Using PBE+D3 in GPAW, I looked for the biaxial strain in the (0001) plane that brings the density of GaS (P6_3/mmc) to 3.85 g/cm³, to within 0.01 g/cm³. Keep in mind that we can run it at -2.25, -1.5, -0.75 and 0 %, and at no other setting.

I started at -2.25 %, which gave 3.94 g/cm³. Up to now the value is too high. It is known that stretching a crystal usually lowers its density. Following that, the search moves on to -1.5 %, where the result is 3.89 g/cm³. The linear estimate from the two latest runs is about -0.90 %. At -0.75 %, the nearest setting available, the result was 3.85 g/cm³. That meets the target within the tolerance, so there was no need to go further. In all, the search used three runs.